Which of 15 crystals that contain platinum has an effective hole mass of 3.165 mₑ, within 0.100 mₑ? The effective hole mass is calculated with PBEsol in GPAW, one candidate at a time.

Previous calculations provide the band gap of each candidate. They are listed in the table below.

\begin{tabular}{lrr}
\hline
candidate & structure & band gap (eV) \\
\hline
Hf2Pt2SeS7 & Cm & 0.453 \\
Ti4PdPt3Si2Sn2 & Cmm2 & 0.810 \\
Zr3HfPt4Ge4 & P-43m & 1.199 \\
Ti4PdPt3Si3Sn & R3m & 0.828 \\
Cs4PdPtC4 & P-3m1 & 1.391 \\
Mg2Pt3O8 & R-3m & 1.706 \\
Na2PtS2 & Immm & 0.604 \\
Cs2PtS2 & Immm & 1.129 \\
ZnPtF6 & R-3 & 2.134 \\
CsPt2Te3 & R-3m & 0.582 \\
ZrHf3Pt4Ge4 & P-43m & 1.158 \\
Ca2TiPtO6 & C2/m & 1.175 \\
CsRbPtCl6 & F-43m & 1.877 \\
CsRbPt3S4 & Cmmm & 1.437 \\
LiPt2S3 & R-3m & 0.786 \\
\hline
\end{tabular}

Earlier data on crystals that contain platinum show a tendency that helps here. Those with a larger band gap mostly also have a larger effective hole mass, and the next candidate is chosen accordingly.

1. The first calculation, for Ti4PdPt3Si2Sn2, gives an effective hole mass of 0.802 mₑ.
2. Since the result lies below the target, we turn to a crystal with a larger band gap. This is CsRbPtCl6, at 1.877 eV, and it gives 2.943 mₑ.
3. The last two points, on a straight line, reach the target at a band gap near 1.988 eV. The nearest candidate still untried is ZnPtF6 (2.134 eV), which gives 3.213 mₑ.

This crystal meets the target of 3.165 mₑ, and the search stops after three runs.